# Screening films that contain silicon for a target work function

Here we search 12 films that contain silicon for a work function of 3.719 eV, allowing 0.040 eV either way. Every calculation is an LDA run in VASP 6.6.1, made for one candidate before moving on.

We begin with the mean nearest-neighbour distance of each candidate, known from previous calculations and set out below.

| candidate | crystal structure | film | mean nearest-neighbour distance (Å) |
|---|---|---|---|
| MoSi2(0001) | P6_222 | 6.6 Å | 2.5010 |
| Hf2Si(101) | I4/mcm | 10.0 Å | 2.6714 |
| ZrTiSi4(010) | Pmmn | 5.4 Å | 2.4859 |
| SrSi2(110) | I4_1/amd | 6.1 Å | 2.5761 |
| Ni2SiGe(010) | Pmc2_1 | 16.8 Å | 2.2639 |
| W3Si4Ge2(110) | C2/m | 7.6 Å | 2.5219 |
| NiSi(001) | Pnma | 5.5 Å | 2.2102 |
| Si2Sn(110) | I4_1/amd | 8.7 Å | 2.4772 |
| W2MoSi5Ge(010) | Fmm2 | 6.8 Å | 2.5208 |
| MnSi(001) | P2_13 | 6.7 Å | 2.3033 |
| NiPdSiGe(010) | Pmc2_1 | 17.7 Å | 2.3319 |
| TiSi(001) | Pnma | 4.9 Å | 2.4427 |

Among films that contain silicon, a larger mean nearest-neighbour distance has mostly gone with a smaller work function in earlier results, and this guides which candidate to try.

Starting with W3Si4Ge2(110), the calculation gives 4.543 eV.

To bring the value down, we move to Hf2Si(101), whose mean nearest-neighbour distance of 2.6714 Å is larger. Its result is 3.740 eV.

The answer is Hf2Si(101), which gives 3.740 eV. This took two runs.